Here we search 9 crystals of three elements for one with a minimum direct gap of 5.0 eV, accepting a deviation of 0.1 eV. The calculations, made one candidate at a time, use HSE06@PBE in GPAW 26.7.0. It should be mentioned that the crystal structures were taken from an earlier relaxation with PBE.

To guide the search we use the mean atomic mass, which is known for each candidate and shown in the following table.

| candidate | structure | mean atomic mass (u) |
|---|---|---|
| AlGa7N8 | Cm | 39.2 |
| YIn2N3 | Immm | 60.1 |
| GeSnC14 | Amm2 | 22.5 |
| TaNbO5 | I4mm | 50.6 |
| Ga2SiO5 | Pnnm | 30.9 |
| B4SbAs3 | P-43m | 48.7 |
| LiAsF6 | R-3 | 24.5 |
| GeSnS2 | Cm | 63.9 |
| GaAsO4 | P3_121 | 34.8 |

For crystals of three elements, earlier results suggest a simple rule: where the mean atomic mass is higher, the minimum direct gap is mostly smaller. We let this rule guide the search.

1. For the first run we choose YIn2N3, and obtain 1.4 eV.
2. This is too low, so we next choose a crystal with a lower mean atomic mass: GaAsO4, whose mean atomic mass is 34.8 u. It gives 5.0 eV.

Since the value lies within the tolerance, this is the crystal we set out to find. In total the search required two runs.